At which biaxial strain in the (001) plane does the in-plane stress of GeSnO4 (P2_1/c) reach −7.3 GPa, within 0.7 GPa? We answer this with PBEsol calculations in the unnamed plane-wave code. Runs can be carried out only at -1.6, -0.8, +0.8 and +1.6 %, with no intermediate settings.

We start at +0.8 % and obtain 3.4 GPa. −1.6 % is chosen next because the value is too high and more stretching needs more tensile stress. This run gives −7.4 GPa. This lies within the tolerance, and the search ends after two runs. By interpolation, the setting for exactly −7.3 GPa is about −1.578 %.